The biaxial strain in the (0001) plane giving Ga2TeSe (P-3m1) a minimum direct gap of 0.244 eV (within 0.030 eV) is sought. Each run uses PBE+D3(BJ) in GPAW. Runs are available only at -2, -1, 0 and +1 %.

Initial setting 0 %, result 0.404 eV. Above target, direction unknown from one point. Second run at −1 % gives 0.589 eV. A line through the last two results gives about +0.9 %. Nearest setting is +1 %, result 0.237 eV. That meets the tolerance. No further runs needed.